This section searches for the biaxial strain in the (111) plane that brings the volume per atom of CsSnBr3 (cubic perovskite) to 37.8 Å³, within 0.1 Å³. All runs use PBEsol in VASP. We can only run the calculations at -1.2, 0, +1.2 and +2.4 %.

The search starts at 0 %, where the result is 38.1 Å³. So far the result is too high. We know that stretching a crystal usually gives it more volume. This points to −1.2 %, which yields 37.8 Å³. The search stops here, with two runs in total, because this value matches 37.8 Å³ closely enough.